# Selecting from crystals of space group P-4m2 by their Debye temperatures

The aim of this search is to find which of 15 crystals of space group P-4m2 has a Debye temperature of 232 K, within 10 K. The Debye temperature is calculated with vdW-DF-cx in SIESTA for one candidate at a time. The following table gives the mean atomic mass of each candidate, which is known beforehand.

```
candidate   mean atomic mass (u)
GaTlSb2                   129.41
AgGaS2                     60.43
HfSnC2                     80.31
HfSiC2                     57.65
Al3CuP2Te2                 57.70
Al2SbAs                    62.66
GaAgTe2                   108.20
Si3Ge                      39.22
SiSnC2                     42.70
In2SbP                     95.59
AlTlSb2                   118.72
Si3Sn                      50.74
Al3CuP2Se2                 45.55
GeSnPb2                   151.44
In2AsP                     83.88
```

Earlier results suggest a useful rule for crystals of space group P-4m2: where the mean atomic mass is higher, the Debye temperature is mostly lower. The search followed this rule in choosing candidates.

As a starting point, AlTlSb2 is calculated, giving a Debye temperature of 189 K.

This is too low, so a crystal with a lower mean atomic mass is tried next: In2SbP, whose mean atomic mass is 95.59 u. It gives 225 K.

The result agrees with the target of 232 K within the tolerance, and the search among the crystals ends here.